We search 13 crystals of three elements for an effective electron mass of 0.374 mₑ, allowing 0.020 mₑ. One candidate at a time is calculated with PBE+D3(BJ) in GPAW. Before these calculations, all structures were relaxed with a different method, PBEsol.

From earlier calculations, the candidates have the following band gaps:

```
candidate  structure  band gap (eV)
Ge3Sn3N8        R-3m          0.923
AlGaO3            Cm          3.288
RbAgO         I4/mmm          1.559
MgZn3Se4       I-42m          1.649
MgSiN2           R3m          1.606
AlNO4         P3_221          5.498
ZnGa2Se4         I-4          1.575
Ca3PbO4         C2/m          2.580
GaIn3P4         Pmm2          0.825
GaIn3O6           Pm          0.947
MgPbS2          Pmmn          1.109
Mg3CdTe4          Cm          1.835
ZnCd3Se4        P3m1          0.672
```

For crystals of three elements, earlier results link band gap and effective electron mass: where the band gap is larger, the effective electron mass is mostly larger. This trend guides the choice. The calculation for ZnCd3Se4, the first candidate, gives 0.072 mₑ. Too low, so we move to a larger band gap. For Mg3CdTe4, with 1.835 eV, the result is 0.146 mₑ. From a straight line through the two latest results, the target lies at a band gap of roughly 5.418 eV. We take AlNO4, with 5.498 eV, and obtain 0.557 mₑ. A straight line through the last two points reaches the target at a band gap near 3.867 eV. Closest among the rest is AlGaO3, with 3.288 eV, giving 0.317 mₑ. The search ends without a match. From the results so far and the rule that guided the search, the wanted crystal should have a band gap between 3.288 eV and 5.498 eV. None of the untried candidates falls in that range. The closest result is that of AlGaO3, with 0.317 mₑ.